I ask which of 12 crystals that contain aluminium has a maximum zone-centre phonon frequency without LO shift of 715.1 cm⁻¹, within 20.0 cm⁻¹, and calculate the maximum zone-centre phonon frequency without LO shift one candidate at a time with SevenNet-l3i5 in SevenNet 0.13.0. For each candidate, earlier calculations provide the volume per atom, which I list below.

| candidate | structure | volume per atom (Å³) |
|---|---|---|
| Al4C3 | R-3m | 11.7 |
| NbAlO4 | P2_1/c | 9.7 |
| Al2BSb3 | I-4m2 | 26.0 |
| AlAuSe2 | P3m1 | 26.0 |
| Lu2AlGaO6 | Cm | 12.0 |
| NbAlMoC | P-6m2 | 14.3 |
| Hf3Al2W3C4 | P3m1 | 14.0 |
| LaAl2BiO6 | I-42m | 11.1 |
| Sc3AlC | Pm-3m | 18.4 |
| Al4CuAg | P4/mmm | 17.9 |
| Al2SbAs | P3m1 | 26.9 |
| Al5Co | I4/mcm | 15.6 |

Since earlier results for crystals that contain aluminium mostly pair a larger volume per atom with a lower maximum zone-centre phonon frequency without LO shift, I use the volume per atom to pick which candidate to try.

NbAlO4 is calculated first and gives 767.1 cm⁻¹.

Since the value is too high, the next candidate should have a larger volume per atom. I take LaAl2BiO6 (11.1 Å³), which yields 716.8 cm⁻¹.

This crystal is the one sought, as its value is close enough to 715.1 cm⁻¹ to meet the tolerance.